# Finding the strain along [0001] under uniaxial stress at which In2BAs3 (P3m1) reaches a target transverse strain

At which strain along [0001] under uniaxial stress does the transverse strain of In2BAs3 (P3m1) reach 0.31 %, within 0.03 %? Calculations with PBEsol in GPAW 26.7.0 answer this. Runs can only be done at -1, -0.5, +0.5 and +1 %. Nothing in between is available.

The search begins at −0.5 %, with a result of 0.15 %. So far the result is too low. It is known that a crystal that is stretched in one direction usually shrinks across it. This points to −1 % as the next setting, and it gives 0.31 %. That is close enough to the target of 0.31 %, so the search stops here after two runs.